Matching a specified volume per atom among crystals that contain lead

Target: volume per atom of 26.794 Å³, tolerance 0.600 Å³. Candidates: 14 crystals that contain lead. Method: PBEsol. Program: VASP 6.6.1. Calculations are made one candidate at a time. For guidance, the previously known mean atomic mass of each candidate is listed.

```
candidate       structure  mean atomic mass (u)
HfTi2Pb3O9         P4/mmm                  69.3
NbInPb2O6          P4/mmm                  71.8
FeSnPb2O6          P4/mmm                  68.5
HgPbSe             P4/nmm                 162.3
GeSn3Pb4               P2                 157.2
HfTi2Pb3O9          P-3m1                  69.3
Ti2SnPb3O9           Cmmm                  65.3
Sn2Pb2TeSeS2           Pc                 115.3
Sn5Pb3Te4Se2S2         P1                 121.7
La2ZnSi2Pb           Imm2                 101.1
CrPb2              P6_222                 155.5
Ti2SnPb3O9           P4mm                  65.3
SnPbSe2            P4/mmm                 121.0
ZnPb3            P6_3/mmc                 171.7
```

Earlier results for crystals that contain lead show that those with a higher mean atomic mass mostly have a larger volume per atom. This guides the choice of candidates. The first candidate is Ti2SnPb3O9 (P4mm). Its volume per atom is 12.886 Å³. The value is too low. Sn5Pb3Te4Se2S2, with its higher mean atomic mass of 121.7 u, is calculated next and yields 28.821 Å³. The two most recent results, on a straight line, reach the target at a mean atomic mass of approximately 114.5 u. Calculated next: Sn2Pb2TeSeS2 (115.3 u), with 27.087 Å³. This is the crystal that was looked for. No further candidates are examined.